Sought is the biaxial strain in the (0001) plane at which Mg4TeSe3 (R3m) has a band gap of 1.599 eV, within 0.008 eV. Calculations with RPBE in VASP are used. Calculations can be carried out only at -3, -2, -1 and 0 %.

The calculation at -3 % yields 1.481 eV. With the end of the range already tried and found too low, the remaining settings all lay on one side. Of these, -1 % was chosen next. It gave 1.598 eV. This result lies within the tolerance of the target value, so no further runs were made.